Which of 14 crystals of four elements has a mean nearest-neighbour distance of 2.476 Å, within 0.020 Å? The mean nearest-neighbour distance is calculated with PET-OMat-S in UPET, one candidate at a time. For all candidates, the mean atomic mass is known in advance:

```json
[
  {"candidate": "Mg2Co3Cu3C2 (P-4m2)", "mean atomic mass (u)": 44},
  {"candidate": "MgZn3CdSe5 (Imm2)", "mean atomic mass (u)": 73},
  {"candidate": "Ta4Co4NiRu (P4/mmm)", "mean atomic mass (u)": 112},
  {"candidate": "TiNb2NiCu6 (P4mm)", "mean atomic mass (u)": 67},
  {"candidate": "ScTaGa2As2 (F222)", "mean atomic mass (u)": 86},
  {"candidate": "MgCd3Se2S2 (Cmm2)", "mean atomic mass (u)": 73},
  {"candidate": "CoNi2Cu4Pt (P4mm)", "mean atomic mass (u)": 78},
  {"candidate": "Mg2AlCuSe4 (I-42m)", "mean atomic mass (u)": 57},
  {"candidate": "In2CoAuSn6 (C2)", "mean atomic mass (u)": 120},
  {"candidate": "Na4Co4As3P (Pmm2)", "mean atomic mass (u)": 49},
  {"candidate": "MgCd4Te4Se (R3m)", "mean atomic mass (u)": 106},
  {"candidate": "Rb4PdPtC4 (P-3m1)", "mean atomic mass (u)": 69},
  {"candidate": "TaAlCoNi (P4mm)", "mean atomic mass (u)": 81},
  {"candidate": "Cr3AlCd2S8 (R-3m)", "mean atomic mass (u)": 47}
]
```

The mean atomic mass serves as a guide here, since earlier results for crystals of four elements show that a higher mean atomic mass mostly comes with a larger mean nearest-neighbour distance. The calculation for MgZn3CdSe5, the first candidate, yields 2.524 Å. The value exceeds the target, so the next candidate has a lower mean atomic mass. TiNb2NiCu6, at 67 u, gives 2.531 Å. TiNb2NiCu6 breaks the rule of thumb: its result lies further from the target, so more than the mean atomic mass plays a part. Since that is too high, Mg2AlCuSe4, with a lower mean atomic mass of 57 u, is next. Result: 2.470 Å. The crystal fits the target 2.476 Å. The search is finished.